Finding a given ionisation energy within films that contain scandium

Among 11 films that contain scandium, one with an ionisation energy of 3.047 eV, within 0.100 eV, is sought. Each candidate gets a separate PBE calculation in Quantum ESPRESSO.

Earlier calculations provide these band gaps for the candidates:

```
candidate,crystal structure,film,band gap (eV)
ScAl2N3(10-10),P-3m1,9.1 Å,1.3
Sc2AlN3(001),–,"13 Å, Sc at the surface",0.2
La2YSc2InN6(010),–,"7 Å, La at the surface",0.4
ScSnSe2I(100),I-4m2,6.8 Å,0.7
Sc2O3(0001),R-3c,4.8 Å,2.4
ScAlGa2O6(100),–,"12 Å, Sc at the surface",3.4
YSc3Ga2In3N9(010),–,"7 Å, Ga at the surface",0.4
ScGaIn2O6(11-20),P-6m2,6.9 Å,1.6
Sc2AlInN4(010),C2/m,6.4 Å,0.5
YSc4N5(001),I4/m,6.9 Å,0.3
La2ScInO6(010),P2_1/c,11.5 Å,2.7
```

For films that contain scandium, earlier results show band gap and ionisation energy mostly rising together. A larger band gap therefore points to a higher ionisation energy. The first candidate is YSc4N5(001), with an ionisation energy of 3.391 eV. Above the target. Next is Sc2AlN3(001), whose band gap is smaller at 0.2 eV, giving 3.079 eV. That matches the target of 3.047 eV, so this is the crystal sought. The search ends after two runs.